We want the share of Sc replaced by Al at which YSc4N5 (Immm) has a formation energy of −1.53 eV/atom, give or take 0.04 eV/atom. I used PBEsol in VASP to find it. Any run would have to use one of 0, 25, 50, 75 and 100 %.

The first run, at 75 %, gives −1.39 eV/atom. This is too high. I needed a second point to see the direction. At 25 % I get −1.77 eV/atom. A linear estimate through the last two runs points to about 57 %. 50 % is the nearest setting available, and it gives −1.54 eV/atom. That is close enough to the target of −1.53 eV/atom, and I stopped there.